Sought is the pressure at which AlGa2AsP2 (P3m1) has a band gap of 1.731 eV (within 0.008 eV). Calculations with SCAN in GPAW 26.7.0 are used for this. No settings other than 0, 2, 4 and 6 GPa are accessible for the runs.

The search is started at 0 GPa, where 1.837 eV results. Too high a value was returned by the first run, made at an extreme setting. This left settings on a single side, of which 2 GPa was taken next. It gave 1.794 eV. The last two runs are joined by a straight line, which meets the target at about 4.9 GPa. The nearest setting, 4 GPa, gives 1.753 eV. From a straight line through the last two results, the target is expected near 5.1 GPa. The run is made at 6 GPa and gives 1.714 eV. A setting that meets the tolerance was not found. The results at 4 GPa and 6 GPa, which are neighbours among the available settings, lie on either side of 1.731 eV, and the one at 6 GPa is closest, with 1.714 eV. By linear interpolation, 1.731 eV would be reached at about 5.1 GPa.

The table below lists every run described above, in the order in which it was performed.

```
pressure (GPa)  band gap (eV)
0                       1.837
2                       1.794
4                       1.753
6                       1.714
```